Aim: a crystal among 11 crystals of space group R3m with a volume per atom of 31.61 Å³, within 0.80 Å³. Method: PW91 in SIESTA 5.4.2, one candidate at a time. The candidates and their known mean atomic masses:

| candidate | mean atomic mass (u) |
|---|---|
| Si2Sn2Pb | 100.2 |
| Mg2SeS | 39.9 |
| ZrHfCN | 73.9 |
| MgHg4Te2Se3 | 131.9 |
| AlCuO2 | 30.6 |
| ZnAlTlO4 | 51.5 |
| Mg5Zn3O8 | 27.9 |
| CdHgTeSe | 129.9 |
| GaCuO2 | 41.3 |
| CoPtSeO | 87.2 |
| InAgPt3O8 | 72.0 |

In earlier results for crystals of space group R3m, the ones with a higher mean atomic mass have mostly shown a larger volume per atom. This guides which candidate I try next.

The first candidate is MgHg4Te2Se3, which gives 32.49 Å³. With the result above the target, I go to a lower mean atomic mass and calculate CdHgTeSe (129.9 u). It gives 33.32 Å³. With CdHgTeSe, the value moved away from the target. This shows that the mean atomic mass is not the only thing that counts. I continue. With the result above the target, I go to a lower mean atomic mass and calculate Si2Sn2Pb (100.2 u). It gives 31.29 Å³. That matches the target of 31.61 Å³ within the tolerance, and I stop after three runs.